At which strain along [0001] under uniaxial stress does the volume per atom of GdCo3B2 (P6/mmm) reach 11.06 Å³, within 0.01 Å³? This is determined by calculations with SevenNet-l3i5 in SevenNet 0.13.0. No settings other than -3, -1.5, 0, +1.5 and +3 % were considered in the calculations.

The search is started at 0 %, where 11.03 Å³ is obtained. The next run used +3 %, which gave 11.13 Å³. This setting was chosen on the side indicated by physics, since stretching a crystal usually gives it more volume and the preceding value was too low. A straight line through the last two runs reaches the target at about +0.9 %. The nearest available setting is +1.5 %, which gives 11.08 Å³. Between the neighbouring settings 0 % and +1.5 % the result passes through the target 11.06 Å³, but neither setting gives a value within the tolerance. A straight line through the two results meets the target at about +0.9 %. The closer setting is +1.5 %, with 11.08 Å³.